Which of 17 sheets that contain bismuth has an ionisation energy of 5.754 eV, within 0.060 eV? To answer this, the ionisation energy is calculated with PBE+D3(BJ) in VASP for one candidate after another.

For each candidate, the mean nearest-neighbour distance has been calculated before. These values are collected in the table below.

| candidate | form | mean nearest-neighbour distance (Å) |
|---|---|---|
| BiSbS3 | 3 layers | 2.735 |
| Bi4Te4SeS | 2 layers | 3.029 |
| Bi5SbTe9 | single layer | 3.063 |
| BiSb3Te3Se3 | single layer | 2.868 |
| Bi4Se5S | 2 layers | 2.886 |
| Bi2Sb4Te9 | 2 layers | 3.034 |
| BiSbSe3 | single layer | 2.860 |
| BiSb3Te4Se2 | single layer | 2.981 |
| BiI3 | 2 layers | 3.093 |
| Bi2Sb2Te3Se3 | 2 layers | 2.934 |
| ScBiS3 | single layer | 2.545 |
| BiSb5Te6Se3 | single layer | 2.982 |
| Bi3SbTe6 | single layer | 3.056 |
| Bi2TeSe2 | 3 layers | 2.946 |
| Bi4Se3S3 | single layer | 2.812 |
| Bi2BrClO2 | 2 layers | 2.590 |
| BiSb3Te5Se | single layer | 2.999 |

Since earlier results for sheets that contain bismuth mostly pair a larger mean nearest-neighbour distance with a lower ionisation energy, the mean nearest-neighbour distance of each candidate serves as a guide to its ionisation energy.

We start with Bi4Te4SeS, which gives 5.093 eV.

This is too low, so the next candidate has a smaller mean nearest-neighbour distance: BiSb3Te3Se3, whose mean nearest-neighbour distance is 2.868 Å. It gives 5.035 eV.

The result for BiSb3Te3Se3 moved away from the target, against the rule of thumb, so the mean nearest-neighbour distance does not settle the matter on its own. The search continues. Since the value is too low, the next choice is BiSbS3, with a smaller mean nearest-neighbour distance of 2.735 Å. The result is 5.787 eV.

With this result, the search for a crystal near 5.754 eV is complete.